Calculations with PET-OMAD-S+D3(BJ) in UPET 0.3.1 are used to determine the share of Se replaced by S at which Al2TeSe (single layer) reaches a lattice parameter a of 3.7716 Å, allowing a deviation of 0.0050 Å. Calculations are available only at 0, 25, 50, 75 and 100 %, so the answer can be given only in terms of these settings.

The first setting tried is 75 %, which gives 3.7965 Å. The value lies above the target, but one run alone cannot show which way to go, and a second run at 25 % therefore follows. It gives 3.8434 Å. The last step went the wrong way, so the next run is made on the other side, at 100 %, giving 3.7707 Å. This falls within the tolerance around the target of 3.7716 Å, so the search closes after three runs. Interpolation between the calculated points places the setting for exactly 3.7716 Å at about 99.1 %.

The runs described above are collected in the table below, in the order in which they were carried out.

| share replaced (%) | a (Å) |
|---|---|
| 75 | 3.7965 |
| 25 | 3.8434 |
| 100 | 3.7707 |